Matching a target surface energy within a set of films that contain indium

The task is to identify, among 8 films that contain indium, a crystal whose surface energy equals 1.24 J/m² within 0.03 J/m². Calculations are performed with SevenNet-l3i5 in SevenNet for one candidate at a time. Earlier calculations provide the mean nearest-neighbour distance for every candidate, and these values are collected in the table below.

```
candidate       crystal structure    film  mean nearest-neighbour distance (Å)
InAlN2(11-20)                P3m1   5.0 Å                                1.919
InP(110)              zinc blende  12.6 Å                                2.562
AlIn2N3(100)               Cmc2_1   5.1 Å                                1.976
GaInO3(001)                  C2/m  11.8 Å                                1.914
In2CO(11-20)                 P3m1   3.7 Å                                2.103
In5As4P(100)                I-4m2   6.5 Å                                2.645
AlInSbP(11-20)                R3m   4.3 Å                                2.468
InN(11-20)               wurtzite   5.4 Å                                2.113
```

Earlier results for films that contain indium show that those with a larger mean nearest-neighbour distance mostly have a lower surface energy, and this guides the choice of the next candidate.

The calculation for AlInSbP(11-20), the first candidate, yields 0.45 J/m². To raise the value toward the target, a crystal with a smaller mean nearest-neighbour distance is chosen next: GaInO3(001), at 1.914 Å, which gives 1.23 J/m². This lies within the tolerance around the target of 1.24 J/m², so this crystal is the one sought, found after two runs.